Using CP2K 2026.2 and PBE, a series of runs was performed on TiCo6Ge6 (P6/mmm) to locate the share of Ge replaced by Si at which its density equals 7.234 g/cm³ within 0.100 g/cm³. Results can be obtained at 0, 33.3, 50, 83.3 and 100 %, but not at intermediate or further settings.

Starting at 83.3 %, the calculation returns 6.561 g/cm³.
Being below the target, the first value does not by itself indicate how to proceed, so 50 % is tried next and gives 7.239 g/cm³.
As this lies within the tolerance around the target value, 7.234 g/cm³, the search stops here after two runs.
By interpolation between the calculated points, the value 7.234 g/cm³ corresponds to approximately 50.2 %.